We search 12 crystals of three elements for a band gap of 4.83 eV, with a tolerance of 0.20 eV. Candidates are calculated one by one using rVV10 in VASP. These calculations start from structures relaxed with PBEsol. The mean atomic mass of every candidate is already known and is listed below.

| candidate | structure | mean atomic mass (u) |
|---|---|---|
| Sc5AlN6 | P2/m | 27.98 |
| Al4GaSb5 | R3m | 78.65 |
| Cs3Rb5O4 | Cm | 74.17 |
| SrSnO3 | R-3 | 50.87 |
| Sc3AlN4 | R-3m | 27.23 |
| In7Au4Sb | Amm2 | 142.78 |
| GaCuSe2 | I-42d | 72.80 |
| LiAsF6 | R-3 | 24.48 |
| NaAsF6 | R-3 | 26.49 |
| InCuSe2 | I-42d | 84.08 |
| KAsF6 | R-3 | 28.50 |
| Al2CuRh | P4/mmm | 55.10 |

For crystals of three elements, earlier results link a higher mean atomic mass to a smaller band gap in most cases. The choice of candidates follows this rule.

First we calculate Al2CuRh: the band gap is 0.00 eV. This is too low, so the next candidate has a lower mean atomic mass: LiAsF6, with 24.48 u. It gives 4.93 eV. The search ends with this crystal, which meets the target after two runs.